Our aim is a mean nearest-neighbour distance of 1.8688 Å for Mg2SiSnN4 (I-4), within 0.0006 Å. The setting to vary is the share of Mg replaced by Zn, and each run is a PET-MAD-S 1.6 calculation in UPET. Runs can be done at 0, 25, 50, 75 and 100 %, but not at any setting in between or beyond.

Our starting point is 50 %, which gives 1.8759 Å. That is too high, and one run does not show which way to go, so a second run is made at 0 %. It gives 1.8845 Å. A linear estimate from the last two runs points to about 91 %. We use 100 %, the nearest setting we can run, and obtain 1.8689 Å. That is close enough to the target of 1.8688 Å, so the search ends after three runs.